This search targets a minimum direct gap of 1.005 eV (within 0.080 eV) for Cd2PI (P3m1), varying the thickness of a film with (11-20) faces. All runs use PBEsol in VASP 6.6.1. Runs can be performed at 4.3, 6.5, 8.7 and 10.9 Å, but not at any intermediate setting.

Starting at 4.3 Å, we obtain 2.567 eV. A value that is too high at an end setting leaves only one direction open. Moving that way, we try 6.5 Å next and find 1.541 eV. The trend is right but the step was too short, so we run at 8.7 Å and get 1.343 eV. The last step went the right way but not far enough, so we go on to 10.9 Å, which gives 0.978 eV. This lies within the tolerance, which completes the search.